A target band gap among crystals of space group P-4m2 that contain oxygen

The question was which of 11 crystals of space group P-4m2 that contain oxygen reaches a band gap of 4.8 eV within 0.2 eV, and we answered it by calculating one candidate at a time with LAK in VASP. The crystal structures had been relaxed beforehand with r2SCAN.

The candidates and their known mean atomic mass are as follows.

| candidate | mean atomic mass (u) |
|---|---|
| ZrNbO4 | 41.35 |
| ZrGeO4 | 37.98 |
| HfVMo2O8 | 45.78 |
| SiSn3O8 | 42.68 |
| ZrTiO4 | 33.85 |
| HfVW2O8 | 60.43 |
| HfTi2VO8 | 37.76 |
| ZrSiO4 | 30.55 |
| HfVRu2O8 | 46.63 |
| Si3SnO8 | 27.58 |
| Si3GeO8 | 23.74 |

The choice is guided by earlier results for crystals of space group P-4m2 that contain oxygen, in which a higher mean atomic mass mostly came with a smaller band gap.

We started with ZrGeO4, which gives 1.9 eV. Too low, so a lower mean atomic mass was needed next. Si3GeO8, with a mean atomic mass of 23.74 u, yields 5.3 eV. Joining the last two results by a straight line suggests a mean atomic mass of roughly 25.83 u. The closest remaining candidate is Si3SnO8, at 27.58 u, which yields 4.2 eV. Taken together, the results so far and the rule guiding the search place the wanted crystal at a mean atomic mass between 23.74 u and 27.58 u, but none of the remaining untried candidates falls in that range. The closest result was that of Si3GeO8, at 5.3 eV, so the search ends here after three runs without a match.